# Control of the density of ZnGeN2 (R3m) by strain along [0001] under uniaxial stress

This search seeks the strain along [0001] under uniaxial stress at which the density of ZnGeN2 (R3m) equals 5.85 g/cm³ within 0.01 g/cm³, computed with MACE-MPA-0+D3(BJ) in MACE 0.3.16. The accessible settings are restricted to -2, -1, 0, +1 and +2 %.

Starting at 0 % gives 5.82 g/cm³.

The value is too low. Since stretching a crystal usually lowers its density, the next setting is −2 %, which gives 5.89 g/cm³.

From a straight line through the last two points, the target lies near −0.9 %. The run at −1 %, closest to it, yields 5.85 g/cm³.

After three runs, the result at −1 %, 5.85 g/cm³, matches the target.